The density of Ta2NbVS8 (Pmmm) as a function of biaxial strain in the (001) plane

The question here: at what biaxial strain in the (001) plane does the density of Ta2NbVS8 (Pmmm) reach 5.51 g/cm³, within 0.02 g/cm³? We answer it with PET-OMat-S calculations in UPET. Only the settings -3, -2, -1 and 0 % can actually be computed here.

At 0 %, the first result is 5.26 g/cm³. So far the result is too low. We know that stretching a crystal usually lowers its density. That points us to −1 %, and this run gives 5.35 g/cm³. Drawing a straight line through the last two results, we expect the target at about −2.8 %. At −3 %, the nearest setting we can use, the result is 5.55 g/cm³. Since −3 % and −1 % bracket the target, the next run is at −2 %, between them, and gives 5.45 g/cm³. The target of 5.51 g/cm³ lies between the results for −3 % and −2 %, but neither is within the tolerance. The closest is −3 %, with 5.55 g/cm³. A straight line between the two results would reach the target at about −2.6 %.